### Biaxial strain in the (110) plane required for a given density of NdCd (CsCl type)

This entry determines the biaxial strain in the (110) plane at which the density of NdCd (CsCl type) reaches 7.30 g/cm³, within 0.01 g/cm³, using SevenNet-l3i5 calculations in SevenNet 0.13.0. Of all possible settings, only -1, 0, +1 and +2 % are covered by calculations.

The first run, at 0 %, gives 7.38 g/cm³. At this point the value is too high. From physics, stretching a crystal usually lowers its density, so +2 % comes next, with a result of 7.22 g/cm³.

Drawing a straight line through the two latest results puts the target near +1.0 %. At +1 %, the nearest setting, the result is 7.30 g/cm³. That result meets the target of 7.30 g/cm³ within the tolerance, so no further runs are needed.